Isotropic strain needed to reach a target energy above the undeformed crystal in CdTe (rock salt)

We look for the isotropic strain at which the energy above the undeformed crystal of CdTe (rock salt) equals 8.7 meV/atom, allowing a tolerance of 2.0 meV/atom. The answer comes from calculations with PBE in the unnamed code. Calculations are available only at the following settings: -2.95, -2.3, -1.43 and −0.2 %.

At −0.2 %, the starting point, the result is 0.1 meV/atom. Because the energy rises as the crystal is deformed further, a result that is too low tells us which side to search on. The next run uses −1.43 % and gives 8.0 meV/atom. The value is within the tolerance, which completes the search after two runs.